# Strain along [111] under uniaxial stress as a control on the Fermi velocity of AlNi (CsCl type)

This exercise finds the strain along [111] under uniaxial stress giving AlNi (CsCl type) a Fermi velocity of 7.338 ×10⁵ m/s, within 0.004 ×10⁵ m/s. All runs are PBE calculations in FLEUR. Structure relaxation was done separately, with PBEsol, before these runs. The calculations can be set up for the following settings and no others: -2, -1, 0, +1 and +2 %.

Starting at 0 % gives 7.367 ×10⁵ m/s. Since the value is too high and the direction is unknown, we try -2 %. This gives 7.387 ×10⁵ m/s. Fitting a straight line to the last two results puts the target near +2.9 %. The run at +2 %, the nearest setting, gives 7.300 ×10⁵ m/s. The results at 0 % and +2 % lie on either side of the target. The run at +1 %, between them, yields 7.335 ×10⁵ m/s. The value is close enough to the target, so the search ends after four runs.